Which of 16 crystals of three elements has an effective electron mass of 1.05 mₑ, within 0.04 mₑ, was determined by calculating the effective electron mass of the candidates one by one with LAK in VASP 6.6.1. The following table lists the candidates together with their band gap, taken from earlier calculations.

```
candidate	band gap (eV)
CaBe2N2 (I4/mcm)	3.160
Ga3AlN4 (P-43m)	3.046
CsCdBr3 (cubic perovskite)	1.698
Ca4PdO6 (R-3c)	2.247
K2ZnH4 (I4/mmm)	1.999
GdScO3 (P3m1)	4.027
AlIn3N4 (Pm)	0.954
Al4GaAs5 (Cm)	1.968
Li4IBr3 (Pm-3m)	5.758
NbBiO4 (I4_1/amd)	3.397
SnSiO4 (I-4)	3.944
NbPO5 (C2/c)	3.366
La2SO2 (P-3m1)	3.519
K2PdCl4 (P4/mmm)	1.554
Ga5As4P (I-4m2)	1.269
KPbCl3 (cubic perovskite)	2.861
```

Candidates were selected with the help of earlier results for crystals of three elements, which show that a larger band gap mostly coincides with a larger effective electron mass.

A value of 0.54 mₑ was obtained for the first candidate, CaBe2N2.

This result is too low, so a crystal with a larger band gap was chosen next: GdScO3, whose band gap is 4.027 eV. It gave 1.05 mₑ.

This crystal is therefore the one that was sought, and the search was ended.